## A search over the pressure for a chosen Young's modulus of Pd (fcc)

This search aims to find the pressure at which Pd (fcc) attains a Young's modulus of 153 GPa, to within 1 GPa, using PBEsol calculations in VASP. Because the runs could be performed only at 0, 2, 4, 6 and 8 GPa, the search for the wanted value is restricted to these settings.

At 6 GPa, the initial run gives 166 GPa. Since the value is too high and one point gives no direction, we try 4 GPa next, which yields 160 GPa. From the last two runs, a linear estimate puts the target at roughly 1.7 GPa. At 2 GPa, the closest setting available, the result is 153 GPa. The value is therefore acceptable, and the search concludes after three runs in total.